### Finding a crystal with a chosen ionisation energy among films with (11-20) faces

The goal is an ionisation energy of 3.78 eV, within 0.06 eV, found among 13 films with (11-20) faces. The ionisation energy of each candidate is calculated in turn with PBE+D4 in VASP. The structures come from an earlier relaxation with PBE. From earlier calculations, we already know the band gap of every candidate. The table lists them.

| candidate | crystal structure | film | band gap (eV) |
|---|---|---|---|
| AlAgTe2(11-20) | R-3m | 8.2 Å | 2.14 |
| In2TeC(11-20) | R3m | 8.0 Å | 0.64 |
| Al2Ga2InSb5(11-20) | R3m | 8.9 Å | 0.75 |
| CsMgCl3(11-20) | P6_3/mmc | 14.9 Å | 4.69 |
| Zn3Se2S(11-20) | P3m1 | 4.0 Å | 2.54 |
| In4BiSbP2(11-20) | – | 9 Å, Bi at the surface | 0.80 |
| Al2CuAgO4(11-20) | P-6m2 | 4.4 Å | 0.96 |
| K2BrCl(11-20) | R-3m | 9.2 Å | 4.00 |
| In2SbP(11-20) | – | 9 Å, Sb at the surface | 0.85 |
| CsRbI2(11-20) | R-3m | 13.5 Å | 3.36 |
| GaInSbAs(11-20) | P3m1 | 8.7 Å | 0.96 |
| Sr2AgAuBi2(11-20) | P-6m2 | 9.8 Å | 0.26 |
| LiAlS2(11-20) | R3m | 5.7 Å | 2.06 |

For films with (11-20) faces, the band gap and the ionisation energy have mostly risen together in earlier results. So we pick candidates with that in mind. For In2TeC(11-20), the first candidate, the calculation gives 4.85 eV. The result is too high. We move to Sr2AgAuBi2(11-20), whose band gap is smaller at 0.26 eV, and get 3.82 eV. This is the crystal we were looking for, so the search stops here.